The aim is to find the strain along [100] under uniaxial stress at which the mean nearest-neighbour distance of Cu2GeO4 (I4_1/amd) reaches 1.844 Å, to within 0.001 Å. Calculations with PET-OMat-S in UPET are used for this. The choice of setting is confined to -2, -1, 0, +1 and +2 %.

Starting at 0 % gives 1.841 Å. With the result too low and given that stretching a crystal usually moves its atoms apart, the search moves to +1 %: 1.844 Å. With 1.844 Å at +1 %, the target of 1.844 Å is reached after two runs.